The aim here is to find the biaxial strain in the (0001) plane that gives Ga4TeSeS2 (P3m1) a volume per atom of 24.3 Å³ within 0.1 Å³. All calculations were done with LDA in SIESTA. Only -1.6, -0.8, 0, +0.8 and +1.6 % can be used as settings.

Starting at 0 %, I obtain 23.7 Å³. The value so far is too low. Since stretching a crystal usually gives it more volume, I moved to +1.6 %, which gave 24.3 Å³. This is within the tolerance of the target, so I stopped the search here.